This experiment determines, with PET-MAD-S 1.6 in UPET, the pressure at which Al2Cu (I4/mcm) has a lattice parameter a within 0.01 Å of 5.90 Å. Calculations can be carried out at the following settings only: 0, 3, 6 and 9 GPa.

At 0 GPa the first result is 5.99 Å. The current result is too high. It is known that pressure usually shortens the lattice parameters, so the search moves to 3 GPa, where the value is 5.94 Å.

On a linear estimate the target lies at about 5.4 GPa. Of the settings available, 6 GPa is nearest. It gives 5.90 Å. With this result inside the tolerance, the search is concluded.